I searched 12 crystals that contain fluorine for a band gap of 6.90 eV, with a tolerance of 0.30 eV, calculating one candidate at a time with r2SCAN in the unnamed code.

For each candidate, the volume per atom is known from earlier calculations and is shown below.

```
candidate	volume per atom (Å³)
GeF (rock salt)	16.5
Na2IF (R-3m)	22.2
NaPbF3 (cubic perovskite)	21.7
KCdCO3F (P-6m2)	13.9
Ca3CdF8 (Cmmm)	13.3
CsTlF4 (Pbcm)	19.8
HfTl2F6 (Fm-3m)	18.5
NaF (zinc blende)	16.2
NaF (CsCl type)	10.9
KF (NiAs type)	18.8
KMgF3 (cubic perovskite)	12.6
Sc3F (Cu3Au type)	22.1
```

Earlier results for crystals that contain fluorine suggest that the band gap is mostly smaller when the volume per atom is larger. That guided my choice.

For NaPbF3, my first candidate, the band gap is 2.35 eV. To bring the value up, NaF (zinc blende) is chosen for its smaller volume per atom (16.2 Å³). Result: 6.26 eV. That is too low. The next candidate has a smaller volume per atom. It is KCdCO3F, at 13.9 Å³, and it gives 2.68 eV. That result for KCdCO3F goes against the trend, so the volume per atom alone doesn't decide it. I continued from this point. To bring the value up, NaF (CsCl type) is chosen for its smaller volume per atom (10.9 Å³). Result: 7.06 eV. So this crystal is the answer, after four runs.